Candidate selection for a required band gap among crystals of space group R-3m that contain chlorine

This memo sets out a search among 12 crystals of space group R-3m that contain chlorine for a band gap of 3.34 eV within 0.20 eV, calculating one candidate at a time with PBE in CP2K 2026.2. The table below lists the volume per atom of every candidate, as obtained in earlier calculations.

```
candidate   volume per atom (Å³)
CsLaCl4                    34.99
Li2ICl                     22.26
LaTaP2Cl2                  23.46
RbLaCl4                    32.94
CsNaCl2                    33.10
PtPbCl6                    34.35
In2PCl                     25.91
Cd2AsCl                    24.88
Cs2LiScCl6                 29.35
Ag2ICl                     25.61
Ga2PCl                     20.81
NaTlCl2                    28.88
```

In crystals of space group R-3m that contain chlorine, earlier calculations show the band gap tending to be larger when the volume per atom is larger. Candidates are chosen with this in mind.

Cs2LiScCl6 was calculated first and gives 3.78 eV. Being too high, this points towards a smaller volume per atom. The candidate NaTlCl2, with a volume per atom of 28.88 Å³, gives 3.25 eV. The result lies within tolerance of the target of 3.34 eV, so the search closes with this crystal.